Screening crystals of space group P3m1 by maximum zone-centre phonon frequency without LO shift

Search across 13 crystals of space group P3m1. Target maximum zone-centre phonon frequency without LO shift: 244.94 cm⁻¹ ± 20.00 cm⁻¹. Each candidate is run with PET-OMat-S in UPET 0.3.1. The table lists the known mean atomic mass of each candidate.

```
candidate,mean atomic mass (u)
AlWN2,59.7
TiSi3C4,22.5
AlGaIn4N6,53.3
Ti3Cr3Al2C4,33.5
AlBAsN,31.7
In2AsP,83.9
TiCo8W3,89.2
ScGa2N3,37.7
FeCo3Ni2,58.3
Al3AsP2,36.3
Hg3TeS2,132.2
Al4Ga2SbAs5,62.0
Al3CoNiAg,51.1
```

For crystals of space group P3m1, a higher mean atomic mass has mostly gone with a lower maximum zone-centre phonon frequency without LO shift in earlier results. That trend steers the selection. Starting point FeCo3Ni2, result 291.20 cm⁻¹. This is too high, so a crystal with a higher mean atomic mass comes next: Al4Ga2SbAs5, whose mean atomic mass is 62.0 u. It gives 359.11 cm⁻¹. Against expectation, Al4Ga2SbAs5 lands further from the target. So mean atomic mass is not the only factor. Result too high. Next candidate TiCo8W3, mean atomic mass 89.2 u, higher than before. Result 390.54 cm⁻¹. TiCo8W3 breaks the rule of thumb. Other factors besides mean atomic mass matter here. Result too high. Next candidate Hg3TeS2, mean atomic mass 132.2 u, higher than before. Result 252.61 cm⁻¹. Match found after four runs: this is the crystal that was sought.